You wanted to know what thickness of a film with (11-20) faces brings the ionisation energy of In2SbAs (R3m) to 4.68 eV, give or take 0.01 eV. I ran PBEsol calculations in the unnamed code to find out. We can run at 4.5, 6.7, 8.9 and 11.1 Å, but not at anything in between or beyond those.

A first calculation at 6.7 Å came out at 4.75 eV. That is above the target. To see which way the value moves, a second run was needed, and at 8.9 Å it gave 4.74 eV. The last step helped but fell short, so the next run went further, to 11.1 Å. The result was 4.68 eV. That falls within the tolerance, so no further runs were needed.

Below is a summary of each run mentioned above, kept in the order I ran them.

| thickness (Å) | ionisation energy (eV) |
|---|---|
| 6.7 | 4.75 |
| 8.9 | 4.74 |
| 11.1 | 4.68 |